Problem: at which biaxial strain in the (010) plane does the density of Al3Ga2InN6 (Cm) reach 4.977 g/cm³, within 0.020 g/cm³? We answer this with PBE calculations in VASP. Calculations are available only at the following settings: -2.4, -1.2, 0, +1.2 and +2.4 %.

A first calculation at 0 % returns 4.900 g/cm³. So far the result is too low. We know that stretching a crystal usually lowers its density. Following that, the next run uses -1.2 % and yields 4.980 g/cm³. We have reached the target of 4.977 g/cm³ within the tolerance, so we stop. An interpolated estimate for exactly 4.977 g/cm³ is about -1.15 %.